Finding the shear strain between [001] and [100] that gives SrTi2PbO6 (Pmm2) a chosen minimum direct gap

For SrTi2PbO6 (Pmm2), the minimum direct gap should reach 3.513 eV, within 0.005 eV. The task is to find the shear strain between [001] and [100] at which this happens. Each run is an HSEsol calculation in VASP. These calculations start from structures that had already been relaxed with r2SCAN. The set of possible settings is 0, +1.5, +3 and +4.5 %, and no others can be run.

The first calculation is at 0 %. The result is 3.493 eV. The first result, taken at the outermost setting, was under the target. The search can only move one way from there, so +3 % followed, giving 3.552 eV. The last two runs define a straight line. This line reaches the target at roughly +1.0 %. The run at the nearest setting, +1.5 %, gives 3.512 eV. This is within the tolerance. The search is complete.

Here are all the runs in the order they were carried out.

```
strain (%)  minimum direct gap (eV)
0                             3.493
3                             3.552
1.5                           3.512
```